### Search among crystals of space group R3m that contain sulfur for a given volume per atom

Aim: find which of 14 crystals of space group R3m that contain sulfur has a volume per atom of 23.9 Å³, within 0.5 Å³. The volume per atom is calculated with PET-OMAD-S in UPET 0.3.1, one candidate at a time.

Known mean atomic mass of the candidates:

```
candidate   mean atomic mass (u)
InCdAsS                     83.6
Sn4TeSeS6                   72.8
AlTlSeS                     85.6
NbAg3TeS3                   80.0
Ge4SeS7                     49.5
CdSnSeS                     85.5
Al2CS                       24.5
Ga2CS                       45.9
Cd8Te3Se4S                 101.9
ZnCd3SeS3                   72.2
ZnAlPS                      38.8
In2CS                       68.4
LiAlS2                      24.5
ZnHg2PbS4                  100.2
```

Earlier data on crystals of space group R3m that contain sulfur: mean atomic mass and volume per atom mostly rise together. So a higher mean atomic mass points to a larger volume per atom. This guides the selection.

The first candidate, Al2CS, gives 15.3 Å³.

Too low. So the next candidate has a higher mean atomic mass. This is Sn4TeSeS6, at 72.8 u. Result: 24.4 Å³.

This is the crystal we were looking for. No further candidate is needed.